The task is to find, among 17 crystals that contain antimony, one with a mean nearest-neighbour distance of 2.1108 Å, within 0.0300 Å. Candidates are calculated one by one with LDA in VASP. The mean atomic mass is known for all of them. It is listed below.

| candidate | structure | mean atomic mass (u) |
|---|---|---|
| BaScAg2Sb4 | P4mm | 110.63 |
| WSbCl | P-6m2 | 113.68 |
| Ga5InSb3As3 | P3m1 | 87.79 |
| Ba2AgSbO6 | I4/m | 60.03 |
| AgSb | Cmcm | 114.81 |
| Al3Ga5Sb5N3 | P3m1 | 67.52 |
| GeBiSb3S7 | P3m1 | 72.61 |
| Ga2In2SbAs3 | Pmm2 | 89.45 |
| GaAlSb2 | P-4m2 | 85.06 |
| BiSb3Se6 | R3m | 104.81 |
| Ga5Sb2As3 | I-4m2 | 81.69 |
| In3Sb | Pmm2 | 116.55 |
| Al2In8Sb3AsP6 | Pm | 79.93 |
| Bi2Sb2Te2Se3S | R3m | 118.57 |
| Ga3Sb2As | I-4m2 | 87.94 |
| Ge2Sb2SeS4 | Cm | 66.22 |
| Al2In8SbAs3P6 | Pm | 75.24 |

Among crystals that contain antimony, earlier results link the two properties. When the mean atomic mass is higher, the mean nearest-neighbour distance is mostly larger. The choice follows this.

The search begins with GaAlSb2, whose mean nearest-neighbour distance is 2.6358 Å. Too high. Next comes a crystal with a lower mean atomic mass, Ba2AgSbO6 (60.03 u). Result: 2.1280 Å. This crystal matches the target 2.1108 Å. The search stops after two runs.